# Finding the share of S replaced by Te that gives TaS2 (single layer) a chosen work function

Our task is to find the share of S replaced by Te at which TaS2 (single layer) has a work function of 5.5 eV, within 0.1 eV. Calculations with PBEsol, run in Quantum ESPRESSO 7.5, will answer it. We can carry out runs at 0, 25, 75 and 100 % and at no other settings.

At 0 %, the starting point, the result is 6.0 eV. An extreme setting was used first, and it produced a value above what we want. The search can only go one way from there. The next run, with 25 %, gives 5.4 eV. That is close enough to the target of 5.5 eV, so we stop.